For CS2 (Cmce), the pressure is varied until the refractive index at 193 nm equals 3.321 within 0.100. Each run is an r2SCAN+D3(BJ) (shifted to the DD-r2SCANH gap) calculation in VASP. Runs are available only at the following settings: 0, 0.5, 1 and 2 GPa.

Starting at 1 GPa, the calculation gives 1.564. Since the result falls short of the target and a single point gives no direction, a probe at 0.5 GPa follows. It returns 2.471.

From a straight line through the two latest results, the target falls at roughly 0.03 GPa. The closest available setting is 0 GPa. It yields 3.303. The target of 3.321 is met within tolerance, and the search stops here.